# Finding the biaxial strain in the (010) plane that gives Fe3Ni5Pt4 (Amm2) a chosen density

The question is at which biaxial strain in the (010) plane the density of Fe3Ni5Pt4 (Amm2) reaches 13.25 g/cm³. A tolerance of 0.05 g/cm³ is allowed. Calculations with PBEsol in VASP answer it. We can run the calculation at 0, +1.5, +3 and +4.5 %, and at no other setting.

The search begins at 0 %. This gives 13.87 g/cm³. The value so far is too high. We know that stretching a crystal usually lowers its density. The next setting is therefore +1.5 %. It gives 13.63 g/cm³. The linear estimate from the last two runs is about +3.9 %. We run the nearest setting, +4.5 %. The result is 13.10 g/cm³. A straight line through the last two runs reaches the target at about +3.7 %. The nearest available setting is +3 %. It gives 13.37 g/cm³. The settings +3 % and +4.5 % are neighbours. The target 13.25 g/cm³ lies between their results. Neither result is within the tolerance. The closest is +3 %, with 13.37 g/cm³. A straight line between the two results reaches the target at about +3.7 %.